Calculations with PBEsol in VASP are used to determine the strain along [0001] under uniaxial stress at which ZrHf2CN2 (P-3m1) attains a volume per atom of 11.912 Å³, to within 0.009 Å³. At our disposal are runs at the settings 0, +1, +2 and +3 % and at no others, and it is within this set that the answer has to be found.

Starting at 0 %, one obtains 11.795 Å³.

It is known that stretching a crystal usually gives it more volume. With the current value too low, this fixes the side on which the search must continue, and the run with +2 % returned 11.911 Å³.

This lies within the tolerance, and the search ends here.